**Which biaxial strain in the (010) plane gives TaVO5 (Pmn2_1) the maximum zone-centre phonon frequency without LO shift we want**

Take TaVO5 (Pmn2_1). Which biaxial strain in the (010) plane gives it a maximum zone-centre phonon frequency without LO shift of 967.81 cm⁻¹, to within 3.00 cm⁻¹? We'll find out by running PBE in the unnamed plane-wave code. Runs are possible at -0.8, 0, +0.8 and +1.6 %. That's the full list.

The first run is at 0 %, and it gives 958.53 cm⁻¹. The value is too low. To see which way it moves, we need a second run. At +0.8 % it's 942.59 cm⁻¹. A linear estimate from the last two runs says about -0.47 %. Closest available is -0.8 %. It gives 975.27 cm⁻¹. So the search ends without a match. The target is 967.81 cm⁻¹. It sits between -0.8 % and 0 %. There is no setting between those two. The best we have is -0.8 %, which gives 975.27 cm⁻¹. A linear estimate puts the target at about -0.44 %.